The question addressed here is at which biaxial strain in the (001) plane the strain normal to the plane of Ba2ZrTiO6 (P4/mmm) comes to -0.58 %, allowing a deviation of 0.10 %. Calculations with PBE, run in CP2K, are used to answer it. The settings available for runs are -2, -1, +1 and +2 %, and each run uses exactly one of them.

The search begins at -1 %, where the result is 0.65 %. The value so far was too high, and since a crystal that is stretched in a plane usually gets thinner across it, the search moved to +2 %, which gave -1.18 %. A straight line through the last two runs reaches the target at about +1.0 %. The nearest available setting is +1 %, and the run there gives -0.61 %. That result lies close enough to the target of -0.58 %, and no further runs were needed.

All of the runs discussed so far are collected in the following table, in the order in which they were made.

```
strain (%),normal strain (%)
-1,0.65
2,-1.18
1,-0.61
```